# SiSn (Pmma): tuning the mean nearest-neighbour distance through the biaxial strain in the (001) plane

The question is this. At which biaxial strain in the (001) plane does the mean nearest-neighbour distance of SiSn (Pmma) reach 2.5510 Å, within 0.0020 Å? Calculations with OFR2 in VASP will answer it. Calculations are available only at the following settings: 0, +1.2, +2.4 and +3.6 %.

The first run, at 0 %, gives 2.5106 Å.

So far the result is too low. It is known that stretching a crystal usually moves its atoms apart. The search therefore moves to +1.2 %. The value there is 2.5246 Å.

Drawing a straight line through the last two points, we expect the target near +3.5 %. The run at +3.6 %, the nearest setting, gives 2.5497 Å.

That value falls within the tolerance, and the search stops here.